We're searching for the pressure that gives La2ScInO6 (P2_1/c) a lattice parameter a of 8.145 Å, plus or minus 0.008 Å, by running PBEsol in the unnamed code at several settings. Runs exist for 0, 3, 6 and 9 GPa. Those are the only settings we can pick from.

Our first setting is 9 GPa, and it gives 7.997 Å.

The value so far is too low. We know that pressure usually shortens the lattice parameters, so the next setting should lie on the side that corrects this. That points to 3 GPa, which gives 8.092 Å.

A straight line through the last two results hits the target at roughly -0.3 GPa. The nearest setting to that is 0 GPa, which gives 8.149 Å.

That meets the target of 8.145 Å within the tolerance. The search took three runs in total.

The runs from the steps above are collected in the table below, in order.

```json
[
  {"pressure (GPa)": 9, "a (Å)": 7.997},
  {"pressure (GPa)": 3, "a (Å)": 8.092},
  {"pressure (GPa)": 0, "a (Å)": 8.149}
]
```